I looked for the pressure at which the lattice parameter a of Co3Ni4Pd8Pt (R3m) reaches 2.67 Å, within 0.01 Å, by calculating it with CHGNet 0.3.0 in the chgnet package. Only 0, 4, 8 and 16 GPa can be used as settings.

At 16 GPa, the first calculation yields 2.64 Å. At this point the result was too low. It is known that pressure usually shortens the lattice parameters, so the next run used 8 GPa and gave 2.67 Å. This falls within the tolerance, which ends the search after two runs.